Which of 9 single layers has an electron affinity of 5.463 eV, within 0.060 eV? Candidates are calculated one at a time with r2SCAN in GPAW. Structure relaxation had been done separately with LDA.

The table below gives the band gap of each candidate. All values come from earlier calculations.

| candidate | band gap (eV) |
|---|---|
| SnSb2Te4 | 0.75 |
| ZnCd3Cl8 | 4.97 |
| ZnCd3I8 | 2.77 |
| GeSnSe4 | 0.47 |
| SnBi2Te4 | 0.94 |
| WMoSe4 | 1.72 |
| WMoS4 | 1.99 |
| Sc2SnTe4 | 0.57 |
| SnO | 2.72 |

Earlier results are available for single layers. They show that the electron affinity mostly falls as the band gap rises, so a larger band gap points to a smaller electron affinity. This guides the selection.

The first candidate is Sc2SnTe4, with an electron affinity of 4.526 eV. The value lies below the target. The next choice is GeSnSe4, with a smaller band gap of 0.47 eV. It gives 5.485 eV. The search ends with GeSnSe4, whose value of 5.485 eV meets the target. This required two runs.